## Reaching a wanted density in InCuAgSn (Pm): a scan of the biaxial strain in the (001) plane

Using PBEsol in Quantum ESPRESSO 7.5, we search for the biaxial strain in the (001) plane that gives InCuAgSn (Pm) a density of 8.751 g/cm³, within 0.010 g/cm³. At settings other than -2.4, -1.2, 0, +1.2 and +2.4 %, no runs could be done.

The first run, at 0 %, gives 8.800 g/cm³. Up to this point the value was too high. It is known that stretching a crystal usually lowers its density, so the search moved to +2.4 % and obtained 8.675 g/cm³. From a straight line through the last two runs, the target should be reached near +0.9 %. The run at +1.2 %, the nearest available setting, gives 8.747 g/cm³. The result lies close enough to 8.751 g/cm³ to count as a match, and the search stopped here.